Among 9 crystals of space group R-3m, which one has a Drude plasma energy equal to 4.752 eV, to within 0.100 eV? We answer this by calculating the Drude plasma energy of candidates in turn, using PBE in GPAW 26.7.0.

The table below gives the Fermi velocity of each candidate, taken from earlier calculations.

```
candidate  mean Fermi velocity (×10⁵ m/s)
HfTaC2                               7.38
HfTiC2                               5.82
ZrTaC2                               7.19
TiTaGe2                              3.98
TaMoSi2                              3.58
ZrMoSi2                              3.20
TiTaC2                               6.62
TaNbGe2                              4.50
HfNbGe2                              3.93
```

We are guided by earlier results for crystals of space group R-3m: within this group, a higher Fermi velocity mostly goes with a higher Drude plasma energy.

We begin with TiTaC2, and its Drude plasma energy is found to be 6.088 eV. Since the value is too high, we choose TaNbGe2, with a lower Fermi velocity of 4.50 ×10⁵ m/s, and obtain 4.795 eV. That matches the target of 4.752 eV, so this crystal is the one sought.